**Finding the biaxial strain in the (100) plane at which Si3Ge (P-4m2) reaches a target volume per atom**

This section seeks the biaxial strain in the (100) plane that brings the volume per atom of Si3Ge (P-4m2) to 22.10 Å³, within 0.06 Å³. The calculations are done with PBE in GPAW. Within this work, runs are possible at 0, +1.2, +2.4 and +3.6 % and at no other settings.

A first run is made at 0 % and gives 21.28 Å³. It is known that stretching a crystal usually gives it more volume. With the present value too low, the next run therefore uses +1.2 %, which yields 21.68 Å³. The last two runs, joined by a straight line, place the target at about +2.5 %. At +2.4 %, the nearest setting to that, the result is 22.09 Å³. This is within the tolerance, so the search ends here.